The biaxial strain in the (001) plane at which the minimum optical phonon frequency of SnSiO4 (Cmmm) reaches 138.2 cm⁻¹ within 0.5 cm⁻¹ is sought. It is determined by PBEsol calculations with VASP. The settings available for runs are limited to -0.5, 0, +0.5 and +1 %.

The calculation at 0 % yields 135.0 cm⁻¹.

This is too low, and the direction is not yet known, so a second run is made at +0.5 %. It gives 138.3 cm⁻¹. Since the target is reached within the tolerance, the search is complete.